Search among 12 crystals that contain mercury for a minimum optical phonon frequency of 32.11 cm⁻¹, within 4.00 cm⁻¹. Method: PBE in Quantum ESPRESSO, one candidate per run.

The volume per atom of each candidate is known from earlier calculations:

```
candidate	volume per atom (Å³)
HgPd (P4/mmm)	18.05
InHg (R-3m)	27.21
K4HgP2 (R-3m)	36.57
Fe3HgC (Pm-3m)	12.10
CuAgHgI4 (P222)	37.35
CsHgCl3 (cubic perovskite)	31.51
Mg3HgS4 (P3m1)	24.02
Hg5Te3Se2 (C2)	34.39
HgSiPN (P3m1)	17.72
ZnHgS2 (R3m)	23.36
HgS (P6_3mc)	27.01
MgHgS2 (P3m1)	25.00
```

Guide for the choice: in earlier results on crystals that contain mercury, those with a larger volume per atom mostly had a lower minimum optical phonon frequency. Candidate 1, MgHgS2: minimum optical phonon frequency 46.40 cm⁻¹. Too high. Next is InHg, with the larger volume per atom of 27.21 Å³, giving 48.83 cm⁻¹. Against the rule of thumb, InHg lies further from the target. So volume per atom does not decide alone. The search goes on. A candidate with a larger volume per atom should bring the value down. The next one is CsHgCl3, whose volume per atom is 31.51 Å³, and it gives 35.13 cm⁻¹. With a target of 32.11 cm⁻¹, this crystal meets the criterion, and no further crystals are needed.